### Minimum direct gap among crystals of space group Cmc2_1

The question here is which of 15 crystals of space group Cmc2_1 reaches a minimum direct gap of 3.73 eV, give or take 0.20 eV. We calculated the minimum direct gap one candidate at a time, using PBEsol in the unnamed code.

The table below lists the mean atomic mass of each candidate, which we already know.

| candidate | mean atomic mass (u) |
|---|---|
| AlB2N3 | 15.1 |
| Al2GaN3 | 27.6 |
| Ba2CaAs2 | 92.9 |
| ScB2N3 | 18.1 |
| SrZnF4 | 38.2 |
| MgCd2Te3 | 105.3 |
| Li2PNO2 | 15.1 |
| LuTaO4 | 70.0 |
| ZnPbF4 | 58.1 |
| In3P2N | 70.1 |
| ScTaO4 | 48.3 |
| Ba2PbAs2 | 126.3 |
| VZn2N3 | 37.3 |
| MgCd2Se3 | 81.0 |
| Ga2BP3 | 40.5 |

Previous results for crystals of space group Cmc2_1 suggest that the mean atomic mass and the minimum direct gap tend to move in opposite directions: a higher mean atomic mass mostly means a smaller minimum direct gap. We let this guide our choice. We started with SrZnF4, which gives 4.66 eV. This is too high, so next we tried a crystal with a higher mean atomic mass: ZnPbF4, whose mean atomic mass is 58.1 u. It gives 4.77 eV. Against our rule of thumb, ZnPbF4 ends up further from the target. This shows that the mean atomic mass is not the only thing that counts, so we continued the search. Since the value is too high, the search moves to a higher mean atomic mass and takes MgCd2Se3 (81.0 u), which yields 1.15 eV. A straight line through the last two results puts the target at a mean atomic mass of about 64.7 u. Of the candidates left, LuTaO4 comes nearest (70.0 u), and it gives 3.84 eV. Since this is within the tolerance of the target, we can stop here.